Selecting from crystals that contain platinum by density

Exercise: search 9 crystals that contain platinum for a density of 6.8 g/cm³. The tolerance is 0.4 g/cm³. We calculate one candidate at a time with mBEEF in VASP 6.6.1.

For all candidates, the mean atomic mass is known in advance. The values are as follows.

```
candidate,structure,mean atomic mass (u)
PtMo3,Pm-3n,120.73
PtSb2,Pa-3,146.20
PtRu,CsCl type,148.07
PtRu2W,Amm2,145.26
CuPt,CsCl type,129.31
Ta2Al3Pt,P6_3/mmc,106.32
Ca2NiPtO6,P-3m1,42.99
Ta2Pt,I4/mcm,185.66
AgPt,CsCl type,151.48
```

Among crystals that contain platinum, a higher mean atomic mass mostly goes with a higher density. This is known from earlier results. It helps us choose the next candidate. Step 1: calculate PtRu. The result is 17.2 g/cm³. We are above the target. We therefore move to a lower mean atomic mass. The candidate Ca2NiPtO6 has 42.99 u and gives 5.8 g/cm³. We are below the target. We therefore move to a higher mean atomic mass. The candidate Ta2Al3Pt has 106.32 u and gives 11.7 g/cm³. The results so far, together with the rule that guided the search, place the wanted crystal at a mean atomic mass between 42.99 u and 106.32 u. None of the untried candidates has a mean atomic mass in that range. The closest result was that of Ca2NiPtO6, at 5.8 g/cm³. The search therefore ends here without a match.